To establish the biaxial strain in the (0001) plane at which the mean nearest-neighbour distance of AlGaInSb3 (P3m1) equaled 2.681 Å to within 0.002 Å, a series of PBEsol calculations was run in VASP. Only the settings -3.6, -2.4, -1.2 and 0 % were available for the calculations.

A first calculation was performed at 0 % and yielded 2.684 Å.

The result was too high, so the next setting was taken on the side indicated by the relation that stretching a crystal usually moves its atoms apart. -1.2 % was then calculated, giving 2.676 Å.

The search ended without a match. The neighbouring settings -1.2 % and 0 % bracketed the target of 2.681 Å, yet both results were outside the tolerance. 0 % came closest, at 2.684 Å, and a straight line between the two results reached the target at roughly -0.5 %.